The task was to find, among 8 chlorine vacancies, one whose defect formation energy was 4.366 eV within 0.100 eV. Candidates were calculated one at a time with PBEsol in Quantum ESPRESSO 7.5.

From earlier calculations, the candidates had the following values of maximum shift of a host atom:

```
candidate  crystal structure                                      defect  max. shift of a host atom (Å)
CaCl2               fluorite                Cl vacancy, cell of 23 atoms                            0.1
Sr3AsCl3               Pm-3m                Cl vacancy, cell of 27 atoms                            0.0
BaCl2                   Pnma  Cl vacancy (3-fold site), cell of 23 atoms                            0.1
Ba2CuClO2               R-3m                Cl vacancy, cell of 23 atoms                            0.0
K2PdCl4               P4/mmm                Cl vacancy, cell of 27 atoms                            0.2
Y2PCl3                P4/mmm  Cl vacancy (4-fold site), cell of 23 atoms                            0.1
CsAuCl3               I4/mmm  Cl vacancy (site 1 of 2), cell of 29 atoms                            0.5
Cs2SbCl6            I4_1/amd  Cl vacancy (site 3 of 4), cell of 35 atoms                            0.3
```

The choice was guided by earlier results for chlorine vacancies: a larger maximum shift of a host atom mostly went with a lower defect formation energy.

We started with the Cl vacancy in Cs2SbCl6, which gave 1.014 eV. This was too low, so the next candidate had a smaller maximum shift of a host atom: the Cl vacancy in Sr3AsCl3, at 0.0 Å. It gave 4.550 eV. This was too high, so the next candidate had a larger maximum shift of a host atom: the Cl vacancy in CaCl2, at 0.1 Å. It gave 4.335 eV. This was the crystal being looked for, and the search ended there.